This section determines the thickness of a film with (11-20) faces at which the work function of GePb2C (R3m) reaches 3.99 eV, within 0.01 eV, using PBEsol calculations in VASP 6.6.1. Calculations are available only at the settings 4.9, 6.6, 8.2 and 9.9 Å.

A first calculation at 6.6 Å yields 4.11 eV. As the value exceeds the target and the direction of change is not yet known, a further run at 8.2 Å is made. It yields 4.02 eV.

The last step moved in the right direction but not far enough, so the next run is made at 9.9 Å. It gives 3.99 eV. The target of 3.99 eV is thereby met within the tolerance, and the search ends after three runs.